Calculations with PBE, performed in ABINIT, are used to find the biaxial strain in the (100) plane at which NbInPb2O6 (Amm2) has an effective electron mass of 0.774 mₑ, allowing a deviation of 0.004 mₑ. Calculations are available only at the settings -2, -1, 0, +1 and +2 %.

A first calculation at 0 % gives a value of 0.796 mₑ.

The first result exceeds the target. To learn which way the value changes, a second run is made at +1 %, and it yields 0.777 mₑ. This meets the target of 0.774 mₑ within the tolerance, and the search concludes after two runs.